Which of 9 crystals that contain molybdenum has a mean nearest-neighbour distance of 2.666 Å, within 0.020 Å? We calculate the mean nearest-neighbour distance for one candidate at a time with PBEsol in VASP. We already know the mean atomic mass of each candidate, collected in the table below.

\begin{tabular}{lrr}
\hline
candidate & structure & mean atomic mass (u) \\
\hline
W3MoS12 & P4mm & 65 \\
CrW2MoN4 & P-6m2 & 71 \\
Li2MoF6 & P4\_2/mnm & 25 \\
Nb3Al2Mo3 & Pmm2 & 78 \\
VMo3 & Fm-3m & 85 \\
CrMoN2 & P-6m2 & 44 \\
ZrTi3Mo4Si8 & C2 & 53 \\
WMoPb2O8 & I-4 & 69 \\
ZrW2MoN4 & P2/m & 76 \\
\hline
\end{tabular}

The choice is guided by earlier results for crystals that contain molybdenum: those whose mean atomic mass is higher mostly have a mean nearest-neighbour distance that is larger.

First up is CrMoN2, which gives 2.070 Å. The last result is too low, which points to a crystal with a higher mean atomic mass. For VMo3, with 85 u, we get 2.674 Å. It therefore matches the target of 2.666 Å, and the search is complete.